### Selection of crystals of space group R3 by formation energy

Which of 11 crystals of space group R3 has a formation energy of −1.444 eV/atom, within 0.040 eV/atom? The formation energy is calculated for one candidate at a time with PBE+U in VASP 6.6.1.

For each candidate the mean atomic mass is known beforehand:

```
candidate    mean atomic mass (u)
NbMn2FeO6                      35
MgTi2MnO6                      27
Ti2CoNiO6                      31
Mn2FeWO6                       45
Ga3CoO6                        36
Ca3Co3B4O12                    24
Mg3Co3B4O12                    22
MnNi2BiO6                      48
Li2Ti3NiO8                     25
Na2VSi3O9                      22
ScNi2SbO6                      38
```

Candidates are selected according to a trend among crystals of space group R3: earlier results show that a higher mean atomic mass mostly goes with a higher formation energy.

1. The first calculation, of Mg3Co3B4O12, yields −2.496 eV/atom.
2. Too low, so the search turns to a higher mean atomic mass, choosing ScNi2SbO6 (38 u), which gives −2.187 eV/atom.
3. To raise the result, MnNi2BiO6, with a higher mean atomic mass of 48 u, is calculated next: −1.440 eV/atom.

This crystal is therefore the one sought, and the search ends.